We want to find the pressure at which Ru (hcp) has a longitudinal speed of sound of 7.147 km/s, within 0.007 km/s. The runs are done with PBEsol in Quantum ESPRESSO. Keep in mind that calculations are available only at 0, 1.5, 3 and 4.5 GPa, so the answer has to be one of these settings.

A first run at 3 GPa gives 7.192 km/s. The value is above the target. With only one point we cannot yet tell the direction, so we try 1.5 GPa, which gives 7.146 km/s. This meets the target of 7.147 km/s within the tolerance, so no further runs are needed. The exact target of 7.147 km/s would lie at about 1.53 GPa, according to an interpolation between the runs.